# Search over strain along [010] under uniaxial stress for a target transverse strain in Nb2Mo2CN3 (P2/m)

To find the strain along [010] under uniaxial stress at which the transverse strain of Nb2Mo2CN3 (P2/m) comes to 0.7 % within 0.1 %, we ran SevenNet-0 calculations in SevenNet. Only the settings -2, -1, +1 and +2 % were available for the runs.

A first run was made at +2 % and gave −0.6 %. Because a crystal that is stretched in one direction usually shrinks across it and the last result was too low, the next setting followed directly: +1 %. Its run gave −0.3 %. A straight line through the last two runs reached the target at about −2.3 %. The nearest available setting was −2 %, which gave 0.7 %. That result met the target of 0.7 %, and no further runs were made.